Share of Mg replaced by Cd as a handle on the mean nearest-neighbour distance of MgZnO2 (P-4m2)

The task is to find the share of Mg replaced by Cd that brings the mean nearest-neighbour distance of MgZnO2 (P-4m2) to 1.998 Å, within 0.004 Å, using SevenNet-0 in SevenNet. The runs available to us cover 0, 33.3, 66.7 and 100 %, and nothing in between.

Starting with 33.3 %, the result is 2.013 Å. That's too high, and from one run we can't tell which way to move, so the next run is at 66.7 %. It gives 2.040 Å. A straight line through the last two runs hits the target at about 15 %. The nearest available setting is 0 %, and there we get 1.997 Å. Here the result is inside the tolerance, and the search is done after three runs.